## TaNbVN3 (P-6): setting the volume per atom through the choice of biaxial strain in the (0001) plane

The question is at which biaxial strain in the (0001) plane the volume per atom of TaNbVN3 (P-6) reaches 10.77 Å³, within 0.04 Å³. I approached it with PET-MAD-S 1.6 calculations in UPET 0.3.1. The available settings are limited to -4.5, -3, -1.5 and 0 %, so the answer has to be taken from among these.

At -3 %, the calculation gives 10.25 Å³.

Because stretching a crystal usually gives it more volume, and the current value is too low, the appropriate next step is 0 %. The run there gives 10.75 Å³. This lies within the tolerance, so the search ends here.